Matching the volume per atom of ZnS (zinc blende) to a goal through the biaxial strain in the (110) plane

We want to find the biaxial strain in the (110) plane at which ZnS (zinc blende) has a volume per atom of 19.825 Å³, give or take 0.050 Å³. To find it, we run PET-MAD-S 1.6 calculations in UPET. The available settings are limited to -2, -1, 0, +1 and +2 %.

At 0 %, the first calculation yields 19.577 Å³. Our current value is too low, and stretching a crystal usually gives it more volume. The search therefore moves to +2 %, which gives 20.089 Å³. A straight line through the last two runs reaches the target at about +1.0 %. The nearest setting available is +1 %, which gives 19.828 Å³. The result falls within the tolerance, so the search is finished after three runs.